Here the task is to find which share of Si replaced by Sb gives SiSn (Pmma) a lattice parameter a of 4.37 Å, within 0.02 Å, and r2SCAN calculations in VASP do the work. Keep in mind, though, that runs are possible at 0, 6.25, 12.5 and 25 % and nowhere in between.

Beginning at 25 %, the result is 4.60 Å. The first run lay at the limit of the available settings, and its value is too high. Of the settings left, 12.5 % is taken next. The result is 4.36 Å. That is within the tolerance of the target, so the search stops here.